Aim: find the biaxial strain in the (001) plane at which Sr2HfTiO6 (Amm2) has a minimum direct gap of 2.876 eV, within 0.009 eV, using PBEsol in Quantum ESPRESSO. The only available settings are -2, -1, 0, +1 and +2 %.

Starting at 0 % gives 2.978 eV. The result is too high. To find the direction, a second run is made at −1 %, which gives 3.015 eV. A straight line through the last two runs reaches the target at about +2.8 %. The nearest available setting, +2 %, gives 2.874 eV. This is within tolerance of the target, so the search ends.